The task was to find, by calculation with PET-OMat-S in UPET, the share of Bi replaced by As at which AlGaBi2 (P-4m2) has a lattice parameter a of 4.32 Å within 0.03 Å. I should say that runs are possible at 0, 25, 50, 75 and 100 % and at nothing in between.

The first setting tried was 0 %, and it gave 4.58 Å. The first run was at one end of the available settings, and its result came out too high. That leaves only the settings on one side, so the next run used 50 %, which gives 4.32 Å. That meets the target within the tolerance, so there was no need to go further. In all, the search used two runs.